The aim is to find the shear strain between [0001] and [1-100] at which GaBP2 (R3m) attains a Poisson's ratio of 0.2097, to within 0.0001. Calculations with PBEsol in Quantum ESPRESSO 7.5 provide the answer. Runs are available at 0, +1.8, +3.6 and +5.4 % and at no other settings.

The search starts at 0 %, where the result is 0.2095. The initial run, at the extreme setting, undershoots. Since nothing lies further out, the search continues inward with +1.8 %, which returns 0.2097. With this result inside the tolerance, the search concludes.